We want to find, among 9 crystals with the cubic perovskite structure, one whose Debye temperature is 230.2 K to within 10.0 K. Each candidate is calculated in turn with PET-OMAD-S in UPET.

We begin from the volume per atom of each candidate, known from earlier calculations and shown in the table below.

| candidate | volume per atom (Å³) |
|---|---|
| SrWO3 | 12.53 |
| CsCdF3 | 17.80 |
| KHgCl3 | 28.43 |
| RbMgF3 | 13.39 |
| ZrSnO3 | 14.04 |
| BaPbO3 | 15.85 |
| KTaO3 | 12.66 |
| BaZrO3 | 14.64 |
| CaWO3 | 12.19 |

Earlier results help here. Among crystals with the cubic perovskite structure, those whose volume per atom is larger mostly have a Debye temperature that is lower, and this guides the choice.

For CaWO3, the first candidate, the result is 337.3 K. The result is too high. Following the rule of thumb, we pick CsCdF3, which has a larger volume per atom of 17.80 Å³, and obtain 272.8 K. Since the result is too high, we move to KHgCl3, whose volume per atom of 28.43 Å³ is larger. Its result is 169.2 K. Here the search comes to an end without success. According to the guiding rule and the values computed so far, the wanted crystal should have a volume per atom from 17.80 Å³ to 28.43 Å³, but no untried candidate lies in that range. The nearest result was that of CsCdF3, 272.8 K.